# Tuning the maximum zone-centre phonon frequency without LO shift of GaAlP2 (P3m1) by strain along [11-20] under uniaxial stress

Using r2SCAN in the unnamed plane-wave code, we look for the strain along [11-20] under uniaxial stress at which the maximum zone-centre phonon frequency without LO shift of GaAlP2 (P3m1) comes to 447 cm⁻¹, with a tolerance of 1 cm⁻¹. The calculations are possible at -3, -2, -1 and 0 % and at no other setting.

We start at 0 % and obtain 441 cm⁻¹. I start at one end of the range, and the result falls short. This leaves settings on one side only. With −1 %, the value becomes 444 cm⁻¹. From a linear estimate based on the last two runs, we expect the target near −2.0 %. We run at −2 %, the closest available setting, and obtain 447 cm⁻¹. This meets the target of 447 cm⁻¹ within the tolerance, and the search finishes after three runs.